**Finding the thickness of a film with (001) faces that gives ScN (rock salt) a chosen electron affinity**

The question here is which thickness of a film with (001) faces brings the electron affinity of ScN (rock salt) to 2.892 eV within 0.020 eV. It is answered with PBE0 calculations in the unnamed plane-wave code. The calculations used crystal structures that had been relaxed beforehand with PBE. At settings other than 6.8, 11.3, 15.8 and 20.3 Å, no runs could be done.

The search begins at 11.3 Å, and the result there is 2.701 eV.

The value is too low. Since a single run does not show the direction, a second run follows at 6.8 Å, giving 2.491 eV.

The last step went the wrong way, so the next run is at 20.3 Å, on the other side. It gives 2.894 eV.

This meets the target within the tolerance, which ended the search.

For reference, the runs above are listed in the table below in the order they were performed.

```json
[
  {"thickness (Å)": 11.3, "electron affinity (eV)": 2.701},
  {"thickness (Å)": 6.8, "electron affinity (eV)": 2.491},
  {"thickness (Å)": 20.3, "electron affinity (eV)": 2.894}
]
```